## The lattice parameter c of LiNbO3 (R3c) as a function of share of Li replaced by Na: search for the target value

Sought is the share of Li replaced by Na at which LiNbO3 (R3c) has a lattice parameter c of 13.725 Å, within 0.010 Å. Calculations with PBEsol in VASP 6.6.1 are used. The settings available for runs are limited to 0, 25, 50, 75 and 100 %.

At 100 %, a value of 13.703 Å is obtained. The opening run at the outermost setting gave too low a value. The search was accordingly continued on the only side left, with 50 %, for which 13.800 Å was obtained. Since the target falls between the values at 50 % and 100 %, a run at 75 % follows, yielding 13.753 Å. The target of 13.725 Å is bracketed by the adjacent settings 75 % and 100 %, neither of which is close enough. The best available result is therefore 13.703 Å, from 100 %. A straight line between the two results reaches 13.725 Å at approximately 89 %.